### Which share of Ga replaced by B gives GaAlN2 (P3m1) the wanted band gap

The aim was to find the share of Ga replaced by B at which the band gap of GaAlN2 (P3m1) reached 4.04 eV, within 0.06 eV. Calculations with PBEsol in Quantum ESPRESSO were used. Runs were possible only at 0, 33.3, 66.7 and 100 %.

A first calculation at 0 % returned 2.82 eV. The search opened at an extreme setting. The value there was under the target, so the next run moved inward to 33.3 %, which yielded 3.35 eV. From a straight line through the last two points, the target lay at about 77 %. A run at the nearest available setting, 66.7 %, returned 3.83 eV. The direction was right, the step too small. The next run, at 100 %, gave 4.02 eV. The tolerance was met at this point, and the search for 4.04 eV was complete.

All runs described above are listed below in the order in which they were made.

```json
[
  {"share replaced (%)": 0, "band gap (eV)": 2.82},
  {"share replaced (%)": 33.3, "band gap (eV)": 3.35},
  {"share replaced (%)": 66.7, "band gap (eV)": 3.83},
  {"share replaced (%)": 100, "band gap (eV)": 4.02}
]
```